The task is to set the biaxial strain in the (001) plane so that the mean nearest-neighbour distance of Al5Ni3 (P4/mmm) is 2.5283 Å, give or take 0.0007 Å. We use PET-MAD-S 1.6 calculations in UPET. Only the following settings are possible for the runs: -2, -1, 0, +1 and +2 %.

We start at +2 %. The result is 2.5175 Å. The search started at one end of the range, and the result was too low. That leaves only the settings on one side. I chose +1 % for the next run. The result was 2.5215 Å. The last two runs give a linear estimate of about -0.7 %. The nearest available setting is -1 %. It gives 2.5287 Å. This result is within the tolerance. The search took three runs in total.